Problem: which of 11 crystals of space group P3m1 has a minimum direct gap of 0.60 eV, within 0.04 eV? The minimum direct gap is calculated with LDA in SIESTA, one candidate at a time.

Earlier calculations give the formation energy for each candidate, as listed below.

```
candidate,formation energy (eV/atom)
Al3SbAsP,-0.37
Zn5Hg3SeS7,-0.62
Al4Sb2AsP,-0.28
NaLi5As2,-0.71
Al2SbAs,-0.28
Cd6SeS5,-0.68
GaInP2,-0.26
Al4Sb3As,-0.22
InAlSb2,-0.11
Ga3InAsP3,-0.30
Mg4Te2SeS,-1.08
```

The choice is guided by earlier results for crystals of space group P3m1: in these, a higher formation energy mostly comes with a smaller minimum direct gap.

Al4Sb3As is calculated first and gives 0.38 eV. Since the value is below the target, we move to a lower formation energy and take Al3SbAsP, whose formation energy is -0.37 eV/atom. The result is 0.72 eV. The linear estimate from the last two results is a formation energy of about -0.32 eV/atom. The closest remaining candidate is Ga3InAsP3, at -0.30 eV/atom, which gives 0.65 eV. Fitting a straight line to the last two results gives a formation energy of roughly -0.25 eV/atom. Of those left, GaInP2 (-0.26 eV/atom) is nearest, and its value is 0.62 eV. The result is within the tolerance, so this is the crystal that was looked for.